I look among 11 crystals of three elements for one with a volume per atom of 11.76 Å³, within 0.50 Å³. Each candidate is calculated separately with PET-MAD-S 1.6+D3(BJ) in UPET.

The mean atomic mass is known for all candidates. The table below shows it.

```
candidate	structure	mean atomic mass (u)
CaAgP	P-62m	60
Ca4Se3S	Pm-3m	54
AgGaS2	R-3m	60
ZrTiO4	Cmmm	34
Al2GaP3	C222	36
Sn2SeS3	P3m1	69
Cu5Ag3O4	Cm	59
Si4PbC5	I-4m2	38
Ga4Te3Se	P-6m2	93
MgZnCl4	P-4m2	39
B7Sb4P3	R3m	47
```

For crystals of three elements, a higher mean atomic mass has mostly gone with a larger volume per atom in earlier results, and this guides my choice. Starting with CaAgP, I find 19.45 Å³. I need a lower value, so I go to a crystal with a lower mean atomic mass. For Al2GaP3, with 36 u, I get 20.15 Å³. This does not follow the rule of thumb: the result for Al2GaP3 is further from the target. So mean atomic mass is not everything, and the search goes on. Since the value is too high, I move to ZrTiO4, whose mean atomic mass is lower at 34 u. The result is 11.53 Å³. That fits 11.76 Å³ within the tolerance, and the search ends after three runs.